Selection of a crystal from lead-doped crystals by its substitution energy

Target: a substitution energy of 1.7 eV, within 0.2 eV. Candidates: 10 lead-doped crystals. Each is calculated in turn with SevenNet-l3i5 in SevenNet. The following table gives the distance to the site's neighbours of the candidates. These values come from earlier calculations.

```
candidate,crystal structure,defect,mean distance to neighbours (Å)
TiNb4AlC2,P-6m2,"Pb-doped, cell of 32 atoms",3.04
Ag4Br3Cl,Pm-3m,"Pb-doped, cell of 32 atoms",3.01
AlGaO3,R3c,"Pb-doped, cell of 40 atoms",2.24
Sr2HfSnO6,C2/m,"Pb-doped, cell of 40 atoms",2.16
LaCuSeO,P4/nmm,"Pb-doped, cell of 32 atoms",2.47
Cs3Sb2Br9,P-3m1,"Pb-doped, cell of 28 atoms",3.00
Y3In2N5,R-3m,"Pb-doped, cell of 30 atoms",2.49
GaInCuAgSe4,I-4,"Pb-doped, cell of 32 atoms",2.93
InAgSe2,I-42d,"Pb-doped, cell of 32 atoms",2.96
GaCuTe2,R-3m,"Pb-doped, cell of 28 atoms",3.11
```

Earlier results for lead-doped crystals show a trend. Those with a larger distance to the site's neighbours mostly have a lower substitution energy. This guides the choice of candidates. Run 1: Pb-doped InAgSe2. Result: −0.2 eV. Since the value is too low, Pb-doped GaInCuAgSe4 follows. Its distance to the site's neighbours of 2.93 Å is smaller. The calculation gives 0.3 eV. Too low. The next pick is Pb-doped Y3In2N5, whose distance to the site's neighbours is smaller, at 2.49 Å. It gives 1.8 eV. This is the crystal looked for. The search concludes.